A search among crystals of space group C2 for a prescribed bulk modulus

Calculations with rigid-ion Morse in LAMMPS are used to identify which of 13 crystals of space group C2 has a bulk modulus of 92.2 GPa, within 9.0 GPa. The candidates are treated one at a time. The table below gives, for each candidate, the mean nearest-neighbour distance from earlier calculations.

| candidate | mean nearest-neighbour distance (Å) |
|---|---|
| Si3SnO8 | 1.6211 |
| TiGe4SnO12 | 1.7373 |
| MgZn3Ge4O12 | 1.7644 |
| Zr6SiGeO16 | 1.9233 |
| ZrSi2GeO8 | 1.6442 |
| MgZn5O6 | 1.9645 |
| ZnSi2GeO7 | 1.6622 |
| Mg3ZnGe4O12 | 1.7774 |
| ZrTiGe4O12 | 1.7412 |
| Ca2SiGeSn2O10 | 1.8179 |
| Si3GeO8 | 1.6061 |
| Si2GeO6 | 1.6099 |
| Zr6TiGeO16 | 1.9646 |

Earlier results for crystals of space group C2 show that those with a larger mean nearest-neighbour distance mostly have a higher bulk modulus. This guides the choice of candidates.

The search begins with ZrSi2GeO8, which gives 3.3 GPa.

This is too low, so a crystal with a larger mean nearest-neighbour distance is taken next: Mg3ZnGe4O12, whose mean nearest-neighbour distance is 1.7774 Å. It gives 61.4 GPa.

A straight line through the last two results puts the target at a mean nearest-neighbour distance of about 1.8480 Å. Ca2SiGeSn2O10 comes nearest among those left, at 1.8179 Å. It gives 114.8 GPa.

After three runs, no crystal satisfying the criterion has been found. The results obtained and the rule that directed the search indicate a mean nearest-neighbour distance in the range from 1.7774 Å to 1.8179 Å for the wanted crystal. No candidate that has not yet been tried lies in this range. The nearest value recorded is 114.8 GPa, for Ca2SiGeSn2O10.